Searching crystals that contain indium for the desired minimum direct gap

Among 10 crystals that contain indium, the one with a minimum direct gap of 2.2 eV, within 0.1 eV, was sought by calculating one candidate after another with r2SCAN in VASP 6.6.1. The geometries were taken from an earlier relaxation with PBE. The following table gives the known mean atomic mass of each candidate.

```json
[
  {"candidate": "InAgMo2O8", "structure": "I-4", "mean atomic mass (u)": 45.22},
  {"candidate": "In4Te3S", "structure": "Cmmm", "mean atomic mass (u)": 109.27},
  {"candidate": "AlIn3N4", "structure": "P3m1", "mean atomic mass (u)": 53.43},
  {"candidate": "AgInTe2", "structure": "I-42d", "mean atomic mass (u)": 119.47},
  {"candidate": "AlIn3As4", "structure": "P-43m", "mean atomic mass (u)": 83.89},
  {"candidate": "AlGa3In2P6", "structure": "Cm", "mean atomic mass (u)": 54.30},
  {"candidate": "ScInN2", "structure": "I-42d", "mean atomic mass (u)": 46.95},
  {"candidate": "Y2ScInN4", "structure": "R-3m", "mean atomic mass (u)": 49.20},
  {"candidate": "ZnIn2SiO6", "structure": "R-3", "mean atomic mass (u)": 41.91},
  {"candidate": "In2PbO4", "structure": "Cc", "mean atomic mass (u)": 71.55}
]
```

Among crystals that contain indium, a higher mean atomic mass has mostly gone along with a smaller minimum direct gap in earlier results, which served as a guide in this search.

The first calculation, for Y2ScInN4, gives a minimum direct gap of 1.9 eV.

To raise the value, the search moves to a lower mean atomic mass and takes ZnIn2SiO6 (41.91 u), which gives 2.2 eV.

This crystal meets the target within the tolerance and ends the search.